Take Si2PbC3 (Imm2). Which strain along [010] under uniaxial stress gives it a density of 6.646 g/cm³, to within 0.005 g/cm³? We'll find out by running PBEsol+D3(BJ) in VASP. We can't pick any setting we like. We can run at 0, +0.8, +1.6 and +2.4 %, and only there.

First run: 0 %. Result: 6.740 g/cm³. Our value is too high. Because stretching a crystal usually lowers its density, the next step is +0.8 %. It gives 6.708 g/cm³. The straight line through the last two results reaches the target near +2.35 %. So next is +2.4 %, the closest we have. That gives 6.648 g/cm³. Close enough to 6.646 g/cm³. We can stop.